# Exercise: adjusting the biaxial strain in the (11-20) plane to set the band gap of YAlO3 (P6_3/mmc)

Using VASP 6.6.1 with PBE, we search for the biaxial strain in the (11-20) plane at which the band gap of YAlO3 (P6_3/mmc) equals 3.240 eV within 0.020 eV. Calculations are possible at 0, +1.5, +3 and +4.5 %, but not at any setting in between.

Starting at 0 %, we obtain 3.564 eV. At the extreme setting the value is too high. With no setting further out to try, the search has to continue on the opposite side, and +3 % is the next candidate. Its result is 3.362 eV. A straight line through the last two runs reaches the target at about +4.8 %. The nearest available setting is +4.5 %, which gives 3.232 eV. As this falls within the tolerance, we stop the search, having made three runs in total.